Finding the strain along [001] under uniaxial stress that gives ZnCu2GeTe4 (I-42m) a chosen mean nearest-neighbour distance

For ZnCu2GeTe4 (I-42m), the question is which strain along [001] under uniaxial stress gives a mean nearest-neighbour distance of 2.5532 Å within 0.0005 Å. It is answered with PBEsol calculations, run in the unnamed code. The choice is limited to -1.5, 0, +1.5 and +3 %, since these are the only settings at which runs can be made.

At 0 %, the first run yields 2.5564 Å. Here the value is too high, and stretching a crystal usually moves its atoms apart. This points to -1.5 % as the next setting, which yields 2.5535 Å. The result lies within the tolerance, and the search stops here.